How the biaxial strain in the (0001) plane sets the in-plane stress of Co2Ni2Cu (R-3m)

Using PET-OMat-S in UPET, we will search for the biaxial strain in the (0001) plane at which the in-plane stress of Co2Ni2Cu (R-3m) comes to 10.3 GPa, allowing a deviation of 1.0 GPa. Before you choose, check which settings are available. The calculations exist only for -3, -1.5, +1.5 and +3 %.

At -3 %, the first run comes out at -14.7 GPa. So far the value is too low. Since more stretching needs more tensile stress, the next setting should lie on the side this points to, so we try +1.5 %. It gives 5.6 GPa. A straight line through the last two runs reaches the target at about +2.5 %. The nearest available setting is +3 %, which gives 10.3 GPa. Here the result matches the target of 10.3 GPa within the tolerance, and the search ends.

Below, each run from the steps above appears once, in the same order as in the text.

```json
[
  {"strain (%)": -3, "in-plane stress (GPa)": -14.7},
  {"strain (%)": 1.5, "in-plane stress (GPa)": 5.6},
  {"strain (%)": 3, "in-plane stress (GPa)": 10.3}
]
```